This search concerns FePt (P4/mmm): which thickness of a film with (101) faces brings its density of states near the Fermi level to 0.81 states/eV per atom, within 0.01 states/eV per atom? Each run is a calculation with PBEsol in GPAW. Runs can be carried out at the following settings only: 4.4, 8.7, 13.1 and 17.5 Å.

At 8.7 Å, the first calculation yields 0.92 states/eV per atom. As the value is above the target and one run cannot show the direction, the next run is at 17.5 Å. The result is 0.77 states/eV per atom. With the target between the values at 8.7 Å and 17.5 Å, the next setting is 13.1 Å. It yields 0.81 states/eV per atom. This is within the tolerance, and the search ends here.